## Maximum gap near the Fermi level of Al2Ga4AsP5 (Pmm2) as a function of share of Ga replaced by Cd

For Al2Ga4AsP5 (Pmm2), we look for the share of Ga replaced by Cd that brings the maximum gap near the Fermi level to 1.32 eV, to within 0.02 eV, using PBEsol calculations in VASP. The available settings are limited to 0, 6.25, 12.5 and 25 %.

We start at 6.25 %, which gives 1.22 eV. The value is too low so far. One run is not enough to tell which direction helps, so we try 25 % next, which gives 0.99 eV. The result moved the wrong way, so 0 %, on the other side, comes next. It gives 1.33 eV. This result is within tolerance, and the search is done.